Screening films with (11-20) faces that contain phosphorus for a chosen electron affinity

Among 11 films with (11-20) faces that contain phosphorus, one with an electron affinity of 3.75 eV is sought. The tolerance is 0.03 eV. Candidates are calculated one after another with PBE in VASP.

The table shows the band gap for each candidate. These values were obtained in earlier calculations.

```
candidate            crystal structure                    film  band gap (eV)
InBP2(11-20)                      P3m1                   3.7 Å            0.9
GaAuAsP(11-20)                     R3m                   5.8 Å            0.3
Al4Sb2AsP(11-20)                   R3m                  10.5 Å            0.6
In3As2P(11-20)                    P3m1                   4.3 Å            1.6
GaAlP2(11-20)                      R3m                  11.7 Å            1.2
GaBP2(11-20)                      P3m1                   7.1 Å            0.9
AlGaIn2P4(11-20)                  P3m1                   4.0 Å            2.0
Al4GaP5(11-20)                     R3m                   7.8 Å            1.4
Al2Ga2BiSbP2(11-20)                  –  8 Å, Bi at the surface            1.1
Mg2PCl(11-20)                     P3m1                   5.9 Å            1.1
BaYbPBr(11-20)                     R3m                   4.4 Å            1.3
```

For films with (11-20) faces that contain phosphorus, earlier results link band gap and electron affinity. A higher value of one mostly comes with a lower value of the other. The choice of candidates follows this. The first run is for GaAlP2(11-20). It gives 4.30 eV. The result is too high. So the search turns to a larger band gap. The choice is In3As2P(11-20), at 1.6 eV. Its result is 3.58 eV. By a straight line through the last two points, the target lies near a band gap of 1.5 eV. Of the candidates left, Al4GaP5(11-20) is closest, with 1.4 eV. It yields 4.30 eV. This search found no crystal that meets the target of 3.75 eV. After three runs, the expected band gap lies between 1.4 eV and 1.6 eV. None of the candidates not yet tried has a value there. The closest result came from In3As2P(11-20), at 3.58 eV.